# Which biaxial strain in the (001) plane gives AuPdSn8 (C222) the wanted strain normal to the plane

This entry records a search over biaxial strain in the (001) plane for AuPdSn8 (C222). The target is a strain normal to the plane of −1.536 %, within 0.200 %, and each run is a PBE calculation in CP2K. The available runs cover -2, -1, +1 and +2 % and nothing in between.

Starting at −2 %, I obtain 1.780 %. At this point the value was too high, and it is known that a crystal that is stretched in a plane usually gets thinner across it. Following that, I tried +1 %, which gave −0.896 %. A linear estimate gives about +1.7 %. The nearest available setting is +2 %, and there the value is −2.022 %. This search has no successful setting. Between the neighbouring settings +1 % and +2 % the result passes the target of −1.536 %, but neither run lands within the tolerance. I record +2 %, at −2.022 %, as the closest. A straight line between the two results crosses the target at about +1.6 %.